Searching among crystals that contain aluminium for a chosen minimum direct gap

Among 13 crystals that contain aluminium, is there one whose minimum direct gap comes to 4.9 eV, within 0.1 eV? The minimum direct gap of each candidate is worked out in turn, using r2SCAN in VASP 6.6.1.

The formation energy of every candidate is known from earlier calculations and is listed here.

```
candidate	structure	formation energy (eV/atom)
YAl3C3	P6_3/mmc	-0.502
Sc2AlInN4	P2/m	-1.341
Cs2AlGaS4	C2	-1.412
Al4SbP3	R3m	-0.555
GaAl3N4	P3m1	-1.433
AlIn2AsN4	I-4	-0.111
LiAlC	P6_3/mmc	-0.049
Al3Ga2InP6	Pm	-0.594
AlIn6As5P2	Cm	-0.415
AlGaIn2N4	P3m1	-0.549
Al2GaIn2Sb5	Cm	-0.239
Zn2Al3InO8	R-3m	-2.605
TaAlO4	C2/m	-3.241
```

Earlier results for crystals that contain aluminium show that those with a higher formation energy mostly have a smaller minimum direct gap, which helps to guide the choice.

1. We start with YAl3C3, which gives 1.2 eV.
2. To bring the value up, the next choice has a lower formation energy: TaAlO4, at -3.241 eV/atom, giving 4.9 eV.

This crystal is the one the search set out to find.